### A search over strain along [111] under uniaxial stress for a target density of Ge (diamond)

Using r2SCAN in the unnamed plane-wave code, we look for the strain along [111] under uniaxial stress at which the density of Ge (diamond) comes to 5.268 g/cm³, with a tolerance of 0.008 g/cm³. For this question, the available settings are 0, +1, +2 and +3 %, and we cannot compute any values in between.

The first run, at 0 %, gives 5.283 g/cm³.

So far the result is too high. We know that stretching a crystal usually lowers its density. This points to +2 %, which yields 5.207 g/cm³.

With the target enclosed by the runs at 0 % and +2 %, we move to +1 % between them and find 5.245 g/cm³.

The target of 5.268 g/cm³ lies between the results for 0 % and +1 %, two neighbouring settings, but neither result falls within the tolerance. The closest is 0 %, with 5.283 g/cm³. A straight line between the two results reaches the target at about +0.4 %.